### How we picked a crystal by its ionisation energy from films with (100) faces

The search ran over 10 films with (100) faces, looking for an ionisation energy of 6.1 eV within 0.1 eV. Candidates were calculated one after another with PBEsol in GPAW.

The table below gave the mean nearest-neighbour distance for every candidate, taken from earlier calculations.

| candidate | crystal structure | film | mean nearest-neighbour distance (Å) |
|---|---|---|---|
| CsTlP2S6(100) | Imm2 | 7.1 Å | 2.28 |
| Te2Se(100) | C2 | 10.8 Å | 2.65 |
| TiO2(100) | C2/m | 11.6 Å | 1.85 |
| NaGeNO(100) | Pca2_1 | 5.6 Å | 1.87 |
| BaSeS3(100) | P2_1/m | 5.4 Å | 2.39 |
| HgGeSe2(100) | Pmn2_1 | 3.9 Å | 2.48 |
| PbClF(100) | P4/nmm | 8.1 Å | 2.51 |
| AlIn4As3P2(100) | C2 | 18.7 Å | 2.51 |
| Al2In3As5(100) | Imm2 | 6.3 Å | 2.52 |
| Ga2AsCl(100) | Pmn2_1 | 6.0 Å | 2.34 |

We relied on a trend from earlier results for films with (100) faces: a larger mean nearest-neighbour distance mostly came with a lower ionisation energy. We started with CsTlP2S6(100), which gave 5.6 eV. With the result below the target, we chose NaGeNO(100), which had a smaller mean nearest-neighbour distance at 1.87 Å, and got 5.6 eV. It was too low, so we went for a crystal with a smaller mean nearest-neighbour distance. That was TiO2(100), at 1.85 Å, and it came out at 6.1 eV. This was the crystal we wanted, so we stopped there.